The biaxial strain in the (001) plane is sought at which the volume per atom of Sr2HfTiO6 (P4/mmm) comes to 13.2 Å³ (tolerance 0.1 Å³). Method: MACE-MPA-0 in MACE. Runs are possible only at -1.5, 0, +1.5 and +3 %.

The first run, at -1.5 %, gives 12.9 Å³. So far the value is too low, and stretching a crystal usually gives it more volume. This points to +1.5 %, giving 13.5 Å³. A linear estimate puts the target at about 0.0 %, so 0 % is next and gives 13.2 Å³. This matches 13.2 Å³ within the tolerance. The search ends after three runs.